A step-by-step screen of crystals that contain indium for a wanted band gap

This search asks which of 14 crystals that contain indium reaches a band gap of 0.82 eV, with a tolerance of 0.05 eV. The calculations use rSCAN in GPAW 26.7.0 and treat the candidates one by one. The geometry of each crystal was taken from a previous relaxation, which used r2SCAN as its method. For each candidate the mean atomic mass is known in advance, as the following table shows.

| candidate | structure | mean atomic mass (u) |
|---|---|---|
| AlIn2AsP2 | P3m1 | 65.58 |
| In3Au | Fm-3m | 135.36 |
| AlGa2InSb4 | P222 | 96.04 |
| GaInSbAs | Pmm2 | 95.31 |
| YIn3 | Cu3Au type | 108.34 |
| GaIn2AsP2 | P3m1 | 72.71 |
| YSc2InN4 | P4mm | 43.71 |
| Ga2InSbAsP | Cm | 80.32 |
| AlInAg2Te4 | I-4 | 108.49 |
| ScAl2GaIn2N6 | Cm | 40.19 |
| ZnIn2Se4 | I-42m | 87.27 |
| In2BAsP2 | Imm2 | 62.89 |
| GaIn2As3 | Imm2 | 87.35 |
| In2SbAs | P3m1 | 106.58 |

We can let earlier results guide the search. Among crystals that contain indium, those with a higher mean atomic mass have mostly shown a smaller band gap. The first candidate is YIn3, and the calculation gives a band gap of 0.00 eV. The result is too low. Following our rule, we turn to GaIn2AsP2, which has a lower mean atomic mass of 72.71 u, and obtain 0.42 eV. Since the result is too low, the next candidate should have a lower mean atomic mass. In2BAsP2, at 62.89 u, gives 0.54 eV. To bring the value up toward the target, we pick a crystal with a lower mean atomic mass, namely YSc2InN4 with 43.71 u. It yields 0.80 eV. This crystal therefore meets the target of 0.82 eV within the tolerance, and the search stops after four runs.